**Matching a target minimum direct gap within a set of crystals that contain magnesium**

We sought, among 12 crystals that contain magnesium, one with a minimum direct gap of 1.41 eV, within 0.10 eV. The minimum direct gap was calculated for one candidate at a time, using PBE in VASP 6.6.1.

Earlier calculations provide the volume per atom for every candidate, as given below.

```
candidate    structure  volume per atom (Å³)
Mg2HfGeO6           Cc                13.226
Mg3Zn5Te8           Pm                32.853
Mg4CdTe4S         Imm2                32.361
Mg3Cd3P4         P-42m                23.017
MgZn3S4          P-43m                20.886
Mg2CdO3             Cm                13.646
MgCd4S5            R3m                25.537
MgSnAs2          I-42d                28.581
MgHfO3          I4/mcm                12.395
Mg2Cd6Se5S3         Cm                27.638
LiMg6AlO8       P4/mmm                 9.293
MgZnSn2O6           R3                11.803
```

Among crystals that contain magnesium, a larger volume per atom has mostly gone with a smaller minimum direct gap in earlier results. The search was guided by this relation.

The first candidate, Mg4CdTe4S, gives a minimum direct gap of 1.62 eV. With the value above the target, we turned to Mg3Zn5Te8, whose volume per atom is larger at 32.853 Å³, giving 1.42 eV. The search among crystals stopped here, with the sought crystal identified after two runs.